## How to pick, from crystals that contain sulfur, a crystal with a chosen band gap

Which of 12 crystals that contain sulfur has a band gap of 1.45 eV, within 0.10 eV? We calculate the band gap with r2SCAN+D3(BJ) in VASP 6.6.1, one candidate at a time. The geometry of each crystal comes from an earlier relaxation with PBEsol, a separate method.

Here is the mean atomic mass of each candidate, known before the search begins.

| candidate | structure | mean atomic mass (u) |
|---|---|---|
| K2S | antifluorite | 37 |
| Mg6ZnS7 | R-3m | 31 |
| Cd3Te2S | P-3m1 | 104 |
| Cd5SnSe4S2 | P3m1 | 88 |
| GaInS2 | Pmn2_1 | 62 |
| MgZn3S4 | P3m1 | 44 |
| In2SeS2 | Cc | 75 |
| MgCu2SeS2 | I-4m2 | 49 |
| Zn5SeS4 | Cm | 53 |
| AgGaS2 | I-42d | 60 |
| SnS2 | Fd-3m | 61 |
| Ce2SO2 | P-3m1 | 69 |

Earlier results for crystals that contain sulfur show that those with a higher mean atomic mass mostly have a smaller band gap. We can use this to guide our choice.

1. Starting with Ce2SO2, we get a band gap of 0.00 eV.
2. To bring the value up toward the target, we try MgZn3S4, with a lower mean atomic mass of 44 u. The result is 2.97 eV.
3. If the mean atomic mass and the result were linked by a straight line, the target would sit at about 57 u. We choose AgGaS2, whose mean atomic mass of 60 u is closest, and get 1.37 eV.

We are now close enough to the target of 1.45 eV, and this crystal is the one we wanted.